Searching among crystals of space group P-3m1 that contain molybdenum for a crystal with a chosen Fermi velocity

Target for this search: a Fermi velocity of 8.29 ×10⁵ m/s, within 0.20 ×10⁵ m/s, among 12 crystals of space group P-3m1 that contain molybdenum. Candidates are calculated in turn with r2SCAN in the unnamed plane-wave code. Each candidate comes with a known mean atomic mass, listed here.

\begin{tabular}{lr}
\hline
candidate & mean atomic mass (u) \\
\hline
VMoC2 & 43 \\
TiMoC2 & 42 \\
WMoN2 & 77 \\
WMoC2 & 76 \\
TaMoC2 & 75 \\
NbMoN2 & 54 \\
TaMo2 & 124 \\
RuMo & 99 \\
Nb2Mo & 94 \\
ZrMoN2 & 54 \\
VMoN2 & 44 \\
W2Mo & 155 \\
\hline
\end{tabular}

For crystals of space group P-3m1 that contain molybdenum, earlier results indicate that Fermi velocity is mostly higher where mean atomic mass is higher. The search uses this to pick candidates.

1. The search begins with WMoN2, which gives 7.58 ×10⁵ m/s.
2. Since the result is too low, RuMo is chosen next for its higher mean atomic mass of 99 u, and it gives 4.59 ×10⁵ m/s.
3. The result for RuMo moved away from the target, against the rule of thumb, so mean atomic mass is not all that counts. The search goes on. Since the result is too low, W2Mo is chosen next for its higher mean atomic mass of 155 u, and it gives 8.36 ×10⁵ m/s.

That matches 8.29 ×10⁵ m/s closely enough, so the search stops after three runs.